Finding a crystal with a wanted electron affinity among single layers

The question here is which of 9 single layers has an electron affinity of 1.44 eV, within 0.10 eV. The electron affinity is calculated one candidate at a time with HSE06 in VASP 6.6.1. A separate method, PBE, was used to relax the crystal structures before these calculations were made.

For each candidate, the band gap has been calculated before, and the values are given in the table below.

```
candidate     band gap (eV)
Si2GeP3                 2.5
BaSn2PbF8               5.4
GeI2                    2.8
Sr3CaCd4Br16            4.4
Zr3Se5S                 1.3
Zr2SeS3                 1.6
GePbO2                  3.2
Sn2Se3S                 1.4
Hf2TiSe2S4              1.2
```

Earlier results for single layers show that those with a larger band gap mostly have a lower value of the electron affinity. This was used to guide the choice of candidates.

For the first candidate, GePbO2, the calculated electron affinity is 1.91 eV.

The result lies above the target, so Sr3CaCd4Br16 is tried next, as its band gap is larger (4.4 eV). It gives 3.78 eV.

With Sr3CaCd4Br16, the value moved away from the target instead of closer, which shows that the band gap does not decide everything. The search therefore continues. Since the result is above the target, a crystal with a larger band gap is chosen next. This is BaSn2PbF8, whose band gap is 5.4 eV, and it gives 1.38 eV.

Since this lies within the tolerance, this crystal is the one being searched for.